The aim is to find the share of P replaced by N at which the mean nearest-neighbour distance of GaP (wurtzite) reaches 2.05 Å, within 0.02 Å. This is determined by a series of PBE calculations in the unnamed code. Within this study, a crystal can be evaluated at 0, 16.7, 66.7, 83.3 and 100 % only.

The initial setting is 0 %. This gives 2.38 Å.

The first run lay at the limit of the available settings, and its value is too high. Of the settings left, 16.7 % is taken next. The result is 2.21 Å.

The direction of the last step was correct, but its size was insufficient. At 66.7 %, further along, the result is 2.05 Å.

This agrees with the target of 2.05 Å within the tolerance, and the search ends after three runs.

For reference, all runs discussed so far are collected below, in chronological order.

| share replaced (%) | mean nearest-neighbour distance (Å) |
|---|---|
| 0 | 2.38 |
| 16.7 | 2.21 |
| 66.7 | 2.05 |